Selecting among crystals of three elements by their elastic constant C33

The question here is which of 11 crystals of three elements has an elastic constant C33 of 113.13 GPa to within 10.00 GPa. We calculate the elastic constant C33 candidate by candidate with MACE-MPA-0, using MACE.

Each candidate's mean nearest-neighbour distance is already available from earlier calculations, and we list these values here.

```
candidate,structure,mean nearest-neighbour distance (Å)
CrMoB2,I-4m2,2.0152
SnPb2Se3,P-3m1,3.0723
Co4GeSn,P-6m2,2.4146
Ta3VC2,P6_3/mmc,2.3074
ZrCoGe2,P4/nmm,2.5728
LiTiO2,R-3m,2.0900
Al3Ni2Cu,P4mm,2.4669
NbCo2Ru,P4/mmm,2.6429
Zn2AlNi3,P4/mmm,2.4979
La4P2S3,P-6m2,2.8677
YScN2,P4/nmm,2.2658
```

Earlier work on crystals of three elements shows that their mean nearest-neighbour distance and elastic constant C33 mostly move in opposite directions: a larger mean nearest-neighbour distance tends to mean a lower elastic constant C33. This informs our choice.

The first candidate is CrMoB2, with an elastic constant C33 of 527.69 GPa.

Being above the target, this calls for a candidate with a larger mean nearest-neighbour distance. La4P2S3, at 2.8677 Å, gives 99.04 GPa.

Since the value is too low, the next candidate should have a smaller mean nearest-neighbour distance. We chose NbCo2Ru, with 2.6429 Å, and found 273.64 GPa.

Our results, together with the rule that guided the search, narrow the mean nearest-neighbour distance of the wanted crystal to a window from 2.6429 Å to 2.8677 Å. No untried candidate lies in that window, so the search ends here after three runs. The closest result was 99.04 GPa for La4P2S3.